# The biaxial strain in the (0001) plane at which InCuTe2 (R3m) reaches a given strain normal to the plane

The runs below search for the biaxial strain in the (0001) plane that gives InCuTe2 (R3m) a strain normal to the plane of 0.5 %, allowing 0.1 % either way. They were done with PBEsol in GPAW. The settings covered by the runs are -1.6, -0.8, +0.8 and +1.6 %. No other settings can be checked with this data.

The search starts at -1.6 %, where the result is 1.1 %.
We know that a crystal that is stretched in a plane usually gets thinner across it. With the value so far too high, the next run is placed at +0.8 %. It gives -0.5 %.
A straight line through the last two runs reaches the target at about -0.70 %. The nearest available setting is -0.8 %, which gives 0.5 %.
That lies close enough to the target of 0.5 %, so no further runs are needed.

The runs described above are summarised in the table below, in the order in which they were performed.

| strain (%) | normal strain (%) |
|---|---|
| -1.6 | 1.1 |
| 0.8 | -0.5 |
| -0.8 | 0.5 |